## Lattice parameter a of ScN (rock salt) and the share of Sc replaced by Al required for a given value

At what share of Sc replaced by Al does the lattice parameter a of ScN (rock salt) reach 4.16 Å, within 0.02 Å? Calculations with LDA in GPAW are used to answer this. The settings open to calculation are restricted to 0, 25, 50, 75 and 100 %.

A first run at 25 % gives 4.35 Å. The value exceeds the target. As one run does not reveal the direction, 75 % is tried next, giving 4.15 Å.

This falls within the tolerance of the target, so the search ends. Interpolated between the calculated points, a value of exactly 4.16 Å lies at about 72.5 %.